## Matching a specified entropy at 298 K among crystals of space group Fm-3m that contain molybdenum

Among 8 crystals of space group Fm-3m that contain molybdenum, a crystal with an entropy at 298 K of 29.9 J/(K·mol of atoms) (tolerance 0.3 J/(K·mol of atoms)) is sought. Each candidate is calculated separately with PET-OMAD-S in UPET 0.3.1.

Known values of mean atomic mass for all candidates:

| candidate | mean atomic mass (u) |
|---|---|
| W3Mo | 162 |
| Cr3Mo | 63 |
| Ta3Mo | 160 |
| Nb3Mo | 94 |
| V3Mo | 62 |
| WMo3 | 118 |
| NbMo3 | 95 |
| VMo3 | 85 |

Selection rule, valid for crystals of space group Fm-3m that contain molybdenum: a higher mean atomic mass mostly indicates a higher entropy at 298 K, according to earlier results.

Starting with W3Mo, the calculation yields an entropy at 298 K of 32.5 J/(K·mol of atoms).

To lower the result, WMo3 is chosen, whose mean atomic mass is lower (118 u). Its value is 30.1 J/(K·mol of atoms).

The value lies within the tolerance around the target of 29.9 J/(K·mol of atoms), so this crystal is the one sought.